Choosing one of the crystals of space group Cmcm by its maximum zone-centre phonon frequency without LO shift

I tried to identify which of 9 crystals of space group Cmcm has a maximum zone-centre phonon frequency without LO shift matching 242.6 cm⁻¹ within 20.0 cm⁻¹. For this I ran PBEsol calculations in the unnamed plane-wave code, one candidate at a time. Earlier calculations give the mean nearest-neighbour distance for every candidate. I list them below.

| candidate | mean nearest-neighbour distance (Å) |
|---|---|
| TiNb2N3 | 2.16 |
| MoSi2 | 2.57 |
| Ti2Ta | 2.75 |
| Al3NiCuIr | 2.46 |
| Ta2WGe3 | 2.55 |
| Nb3Mo | 2.77 |
| Ni2W | 2.51 |
| V3Mo | 2.55 |
| NiMoO4 | 1.81 |

I chose the next candidate based on earlier results for crystals of space group Cmcm, where a larger mean nearest-neighbour distance usually comes with a lower maximum zone-centre phonon frequency without LO shift.

I started with Ta2WGe3, which gave 281.4 cm⁻¹. This was too high, so I chose a crystal with a larger mean nearest-neighbour distance next: Ti2Ta, whose mean nearest-neighbour distance is 2.75 Å. It gave 250.7 cm⁻¹. This crystal is the one I was looking for, so the search ended there.